### Identification among crystals of two elements of a crystal with a given volume per atom

From a set of 10 crystals of two elements, a crystal with a volume per atom of 13.7 Å³ (tolerance 0.4 Å³) is sought. The calculations are carried out with r2SCAN in the unnamed code, for one candidate at a time.

The mean atomic mass of each candidate is already known and is listed below.

| candidate | structure | mean atomic mass (u) |
|---|---|---|
| CaF2 | rutile | 26.0 |
| Ag3Sn | Pmmn | 110.6 |
| LuSe | rock salt | 127.0 |
| Ti3Au | Pm-3n | 85.1 |
| Ga7In | I4/mmm | 75.4 |
| InN | zinc blende | 64.4 |
| YC2 | I4/mmm | 37.6 |
| HgS | R3m | 116.3 |
| Al2O3 | Cmcm | 20.4 |
| AlSb | NiAs type | 74.4 |

The search is guided by earlier results for crystals of two elements: in these, a higher mean atomic mass is mostly accompanied by a larger volume per atom. The first candidate is LuSe, whose volume per atom comes out as 22.0 Å³. Too high, so InN is tried next, with a lower mean atomic mass of 64.4 u. Its result is 15.6 Å³. Linear estimation from the two latest results points to a mean atomic mass near 45.8 u. The remaining candidate closest to this is YC2 (37.6 u), for which the result is 13.9 Å³. The deviation from the target is within the tolerance, which identifies this crystal as the one sought.